The aim is to find the biaxial strain in the (001) plane at which the minimum direct gap of Sc2GeTe2Se2 (I-4m2) reaches 0.421 eV within 0.008 eV. Each run uses PBE in SIESTA. The crystal structures had been relaxed beforehand with a different method, r2SCAN. Only the settings -2, -1, 0, +1 and +2 % are available for calculation.

A first calculation at 0 % gives 0.507 eV. The value lies too high. To find which way to go, the next run is at -1 %, and it gives 0.467 eV. A linear estimate gives about -2.2 %. The nearest setting that can be used is -2 %. It gives 0.424 eV. This is within the tolerance. The search is complete.